# PtTe2 (CdI2 type) and biaxial strain in the (10-10) plane: a step-by-step search for a wanted density

Our question is at what biaxial strain in the (10-10) plane the density of PtTe2 (CdI2 type) reaches 9.736 g/cm³, allowing a tolerance of 0.009 g/cm³. To answer it, we run calculations with MACE-MPA-0 in MACE. Only -1.5, -1, -0.5 and 0 % are available as settings for the runs, and any answer must be chosen from among them.

The first run is made at 0 % and gives a value of 9.548 g/cm³. Since the result so far is too low and since stretching a crystal usually lowers its density, the sensible next step is −1 %. Running it gives 9.670 g/cm³. A linear estimate from the last two runs points to roughly −1.54 %. The nearest setting we can use is −1.5 %, which gives 9.732 g/cm³. The result lies within the tolerance, which means the search is finished. Reaching 9.736 g/cm³ took three runs.